At which biaxial strain in the (100) plane does the in-plane stress of MgZn3O4 (I-42m) reach 1.585 GPa, within 0.300 GPa? We answer this with PBE calculations in the unnamed plane-wave code. We can only run the calculation at the following settings: -3, -1.5, +1.5 and +3 %.

We begin with -1.5 %, which gives -1.621 GPa. The value so far is too low. Since more stretching needs more tensile stress, the next run uses +1.5 %, which gives 1.428 GPa. With this, we are within the tolerance of the target, and no further runs are needed.